A worked example: thickness of a film with (10-10) faces and the work function of Nb2C (CdI2 type)

For Nb2C (CdI2 type), we look for the thickness of a film with (10-10) faces that gives a work function of 2.565 eV (within 0.003 eV). Calculations with revPBE in SIESTA will tell us. Before these calculations, each structure was relaxed with PBE. The answer must come from the settings we can actually run. Those are 5.4, 10.9, 16.3 and 21.7 Å, and only those.

First try: 5.4 Å. This gives 2.715 eV. We started at the extreme setting. The value was too high. So we can only move in one direction, and 10.9 Å comes next. It gives 2.582 eV.

Right direction, too small a step. We continue to 16.3 Å. There the value is 2.575 eV. We moved toward the target but stopped short. The next run is at 21.7 Å, further on. The result is 2.567 eV. This is within the tolerance, and the search ends. In total we made four runs.

Here is the full list of runs. The order is the order of calculation.

```
thickness (Å)  work function (eV)
5.4                         2.715
10.9                        2.582
16.3                        2.575
21.7                        2.567
```